Using GFN1-xTB in tblite 0.8.0, the volume per atom of ZrS2 (Pca2_1) is calculated at several values of the strain along [100] under uniaxial stress until it comes to 20.443 Å³, within 0.010 Å³. The calculations are limited to -1.5, -0.75, 0, +0.75 and +1.5 %, and no other settings are possible.

The first run, at +1.5 %, gives 20.528 Å³. So far the result is too high. From physics we know that stretching a crystal usually gives it more volume. Following that, the next run is at +0.75 %, which gives 20.445 Å³. That is close enough to the target 20.443 Å³, and the search ends after two runs.